**Screening crystals of space group P3m1 by minimum direct gap**

The question was which of 10 crystals of space group P3m1 has a minimum direct gap of 0.94 eV, within 0.10 eV. The minimum direct gap had to be calculated with r2SCAN+rVV10 in the unnamed code for one candidate at a time.

From earlier calculations, the formation energy of every candidate is already known. The values are as follows.

```
candidate,formation energy (eV/atom)
GeBiSb3S7,-0.33
HfZnN2,-1.23
MgZn2Ge3O6,-1.35
Bi5SbTe7Se2,-0.28
ZrSi3O8,-3.03
Zr2SeS3,-1.80
GeBiSb3Se7,-0.29
GeBiSb3Te7,-0.14
GaIn3Se3S,-0.67
HfSi5C6,-0.25
```

The search was guided by a trend seen in earlier results for crystals of space group P3m1, namely that a higher formation energy mostly comes with a smaller minimum direct gap. I began with GeBiSb3S7, whose minimum direct gap came out as 0.65 eV. To bring the value up, the next crystal needed a lower formation energy. I took GaIn3Se3S, with -0.67 eV/atom, and the result was 0.90 eV. This is the crystal sought. The search took two runs in total.